**Finding a crystal with a chosen longitudinal speed of sound among crystals of three elements**

Among 12 crystals of three elements, we want one whose longitudinal speed of sound comes to 5.61 km/s, within 0.20 km/s. The calculations use PET-OMAD-S in UPET 0.3.1, one candidate at a time. From earlier calculations we already know the volume per atom of each candidate. Here they are:

```
candidate,structure,volume per atom (Å³)
SrAl2H2,P-3m1,15.96
Rb3VO8,I-42m,15.72
IrSbS,P2_13,18.23
GaIn4N5,Imm2,14.63
Sc2PC2,I4/mmm,12.32
ScAlAu2,Heusler,17.20
Mg6Se5S,Cm,25.52
HfTa3C4,I4/mmm,11.20
Hf2AlC,R-3m,16.29
Sc4AlN5,Immm,10.62
ZnB12C2,R-3m,7.71
Pb6Te5Se,C2/m,32.57
```

To choose well, we use what earlier results show for crystals of three elements, namely that a larger volume per atom mostly comes with a lower longitudinal speed of sound.

We begin with ScAlAu2, and the result is 3.69 km/s.

That is too low, so next we try a crystal with a smaller volume per atom: Sc2PC2, whose volume per atom is 12.32 Å³. It gives 7.79 km/s.

A linear estimate based on the last two results points to a volume per atom of about 14.91 Å³. We pick GaIn4N5, whose volume per atom of 14.63 Å³ is nearest among the remaining crystals, and get 5.60 km/s.

That is the crystal we wanted. The search ends here.